# Screening films that contain boron for a given electron affinity

This section searches 15 films that contain boron for one with an electron affinity of 2.694 eV within 0.100 eV. Each candidate's electron affinity is calculated in turn with PBEsol, using the unnamed code.

Earlier calculations give the following values of band gap for the candidates.

| candidate | crystal structure | film | band gap (eV) |
|---|---|---|---|
| AlBN2(11-20) | – | 8 Å, Al at the surface | 2.41 |
| Sr2MgB2S6(100) | C2/m | 14.5 Å | 1.46 |
| AlB2PN2(100) | Imm2 | 5.1 Å | 0.65 |
| BSbO4(110) | I4_1/amd | 6.7 Å | 1.47 |
| InBP2(11-20) | R3m | 9.1 Å | 0.24 |
| InAg2BS4(100) | I-4 | 13.9 Å | 1.08 |
| B2PN(11-20) | P3m1 | 5.8 Å | 0.82 |
| GaAg2BS4(100) | I-4 | 8.2 Å | 1.49 |
| Ga2BSbAs2(11-20) | P3m1 | 7.8 Å | 0.62 |
| AlB2AsP2(11-20) | P3m1 | 6.7 Å | 0.27 |
| Ga4BSb2As3(11-20) | R3m | 4.0 Å | 1.25 |
| Al2B3SbN6(11-20) | – | 8 Å, Sb at the surface | 2.50 |
| ScAl2B3N6(11-20) | – | 8 Å, Sc at the surface | 1.92 |
| Sr2MgB2O6(100) | C2/m | 3.9 Å | 2.74 |
| AlCu2BS4(100) | I-4 | 10.1 Å | 0.63 |

In earlier work on films that contain boron, those with a larger band gap were mostly found to have a smaller electron affinity. Candidates are picked with this in mind. Ga2BSbAs2(11-20) is taken first, and its electron affinity is 4.262 eV. The result lies above the target. The next choice, GaAg2BS4(100), has a larger band gap of 1.49 eV and gives 4.168 eV. This is too high, so a crystal with a larger band gap comes next: AlBN2(11-20), whose band gap is 2.41 eV. It gives 2.647 eV. This meets the target of 2.694 eV to within tolerance, and the search among the crystals ends.